For 12 point defects in crystals that contain platinum, the defect formation energy is calculated with rVV10 in the unnamed plane-wave code, candidate by candidate, until one reaches 2.964 eV within 0.090 eV. Values of the outward shift of the neighbours, known from earlier calculations, are available for every candidate:

| candidate | crystal structure | defect | mean outward shift of neighbours (Å) |
|---|---|---|---|
| Pt5Te2Se8 | P-3m1 | Se-on-Pt antisite (site 1 of 3), cell of 45 atoms | 0.2 |
| Pt3SnSe4S4 | P2/m | Pt-on-Se antisite (next to 1 Pt and 2 Sn), cell of 24 atoms | −0.1 |
| PdPt5Se12 | C2/m | Pt vacancy (site 2 of 3), cell of 35 atoms | −0.1 |
| Hf2PtS6 | P-3m1 | Hf-on-Pt antisite, cell of 36 atoms | 0.1 |
| TiPt2SnSe8 | P3m1 | Se vacancy (site 1 of 8), cell of 35 atoms | 0.4 |
| TiNb2PtS8 | P3m1 | Pt-on-S antisite (site 2 of 8), cell of 36 atoms | 0.1 |
| ZrPtTeS3 | P3m1 | Te vacancy, cell of 23 atoms | 0.0 |
| HfPtSn2S8 | P3m1 | Sn vacancy (site 1 of 2), cell of 35 atoms | −0.3 |
| TaPt3Se4S4 | P3m1 | Se vacancy (site 4 of 4), cell of 35 atoms | 0.0 |
| HfPtTe2Se2 | P3m1 | Pt vacancy, cell of 23 atoms | −0.2 |
| PdPtSe4 | P2/m | Pd-on-Se antisite (next to 2 Pd and 1 Pt), cell of 24 atoms | 0.0 |
| Zr3PtTe4S4 | Pm | Zr vacancy (site 2 of 3), cell of 23 atoms | −0.1 |

In point defects in crystals that contain platinum, the defect formation energy is mostly lower when the outward shift of the neighbours is larger, as earlier results show. The search uses this trend to pick candidates. Calculation of the Se vacancy in TiPt2SnSe8 comes first and gives 1.840 eV. Since the value is below the target, a crystal with a smaller outward shift of the neighbours is chosen next. This is the Se-on-Pt antisite in Pt5Te2Se8, at 0.2 Å, and it gives 1.378 eV. The rule of thumb fails for the Se-on-Pt antisite in Pt5Te2Se8, whose result is further from the target. Other factors besides outward shift of the neighbours play a part, and the search continues. Since the value is below the target, a crystal with a smaller outward shift of the neighbours is chosen next. This is the Se vacancy in TaPt3Se4S4, at 0.0 Å, and it gives 1.549 eV. The result is too low, so the next candidate has a smaller outward shift of the neighbours: the Pt vacancy in PdPt5Se12, with −0.1 Å. It gives 2.670 eV. With the value too low, the Pt vacancy in HfPtTe2Se2 follows, with a smaller outward shift of the neighbours of −0.2 Å. It yields 2.953 eV. With this value inside the tolerance, the crystal is the one sought, and the workflow finishes after five runs.